Which of 12 crystals of space group R3m that contain nitrogen has a mean nearest-neighbour distance of 2.1012 Å, within 0.0200 Å, is determined with PBE in SIESTA, the mean nearest-neighbour distance being calculated for one candidate at a time.

Values of the mean atomic mass are known for all candidates and are summarised below.

```
candidate  mean atomic mass (u)
AlGa4As4N                 61.96
B2AsN                     27.64
ZrHfN2                    74.43
AlInAsN                   57.68
TaNbCN                    74.97
MgGeN2                    31.24
MgSiN2                    20.10
Al4Sb2PN                  49.55
ScBN2                     20.95
CdSnN2                    64.78
TiTaCN                    63.71
Ga2PN                     46.11
```

Earlier results for crystals of space group R3m that contain nitrogen show that a higher mean atomic mass mostly goes with a larger mean nearest-neighbour distance. This is used to guide the choice.

As the first candidate, TiTaCN is calculated, and its mean nearest-neighbour distance comes out as 2.1714 Å.

As the value is too high, AlInAsN is calculated next, its mean atomic mass being lower at 57.68 u. The result is 2.1673 Å.

This is too high, so a crystal with a lower mean atomic mass is taken next: Al4Sb2PN, with 49.55 u. It gives 2.3385 Å.

Against the rule of thumb, the result for Al4Sb2PN lies further from the target, so other factors besides the mean atomic mass must play a role. The search continues. As the value is too high, MgGeN2 is calculated next, its mean atomic mass being lower at 31.24 u. The result is 1.9088 Å.

This is too low, so a crystal with a higher mean atomic mass is taken next: Ga2PN, with 46.11 u. It gives 2.1006 Å.

The target is met by this crystal, so no further candidates are examined.